The transverse speed of sound of 9 crystals that contain cobalt is calculated one by one with BEEF-vdW in VASP until one comes to 4.07 km/s within 0.06 km/s.

Known values of mean atomic mass for all candidates:

| candidate | mean atomic mass (u) |
|---|---|
| In2Co (P4/mmm) | 96 |
| Fe2CoGe (F-43m) | 61 |
| GaFeCo2 (Heusler) | 61 |
| Fe2CoPb (F-43m) | 94 |
| InFeCo2 (Heusler) | 72 |
| Al4Co2RhRu (I4/mmm) | 54 |
| Fe2CoSn (F-43m) | 72 |
| Al4Co2AgRu (I4/mmm) | 54 |
| FeCo2Pb (Heusler) | 95 |

Earlier results for crystals that contain cobalt show that those with a higher mean atomic mass mostly have a lower transverse speed of sound. This trend guides the choice of candidates, and it applies only to crystals that contain cobalt.

GaFeCo2 comes first and gives 3.17 km/s. The next candidate, Al4Co2RhRu, has a lower mean atomic mass of 54 u and gives 4.09 km/s. The search stops here, since this crystal meets the target. Total: two runs.